This search finds the biaxial strain in the (001) plane that brings the strain normal to the plane of VGaS4 (Cmcm) to -0.294 %, with a tolerance of 0.080 %. All runs were done with PET-OMAD-S in UPET. Only the settings -1.6, -0.8, +0.8 and +1.6 % can be used here, so any value in between has to be judged from these runs.

The first run, at +1.6 %, gives -0.705 %.

At this point the result is too low. It is known that a crystal that is stretched in a plane usually gets thinner across it. Following that, the next run uses +0.8 %, and the value there is -0.335 %.

This is acceptably close to the target of -0.294 %, so the search is complete.